Screening films that contain lithium for a target electron affinity

We search 12 films that contain lithium for one with an electron affinity of 2.322 eV, give or take 0.100 eV, running PBE in CP2K 2026.2 for one candidate at a time. We take structures that were relaxed beforehand with PBEsol, not with the method of these calculations. Earlier calculations supply the band gap of the candidates. They appear in the following table.

```
candidate       crystal structure    film  band gap (eV)
LiF(110)                rock salt  15.6 Å            6.3
Li2ScInO4(100)              I-4m2   8.5 Å            2.6
BaLiTeF(100)               P4/nmm   4.5 Å            2.2
LiBr(10-10)              wurtzite   3.6 Å            5.4
LiAsSe2(110)                 C2/m  16.2 Å            0.3
NaLiH4N2(010)                Fdd2  10.5 Å            2.4
RbNaLi2O2(100)             Pmn2_1   5.2 Å            1.4
LiAlS2(11-20)                P3m1   5.6 Å            2.9
LiScTe4(001)               P2_1/c   3.5 Å            0.1
Li3P(10-10)              P6_3/mmc  14.6 Å            0.4
Li3Bi(0001)              P6_3/mmc   8.5 Å            0.9
LiBiO3(11-20)                R-3c   8.1 Å            0.1
```

Earlier results for films that contain lithium show that those with a larger band gap mostly have a smaller electron affinity. This guides the choice of candidates. Starting candidate LiF(110). Result: 0.976 eV. The result lies below the target. Next is LiBr(10-10), whose band gap is smaller (5.4 eV), and it yields 1.892 eV. Below target, so a smaller band gap is next: LiAlS2(11-20) (2.9 eV) gives 3.574 eV. The search stops here after three runs. The results so far and the search rule put the wanted band gap between 2.9 eV and 5.4 eV, but none of the untried candidates falls in that range. The closest result is 1.892 eV for LiBr(10-10).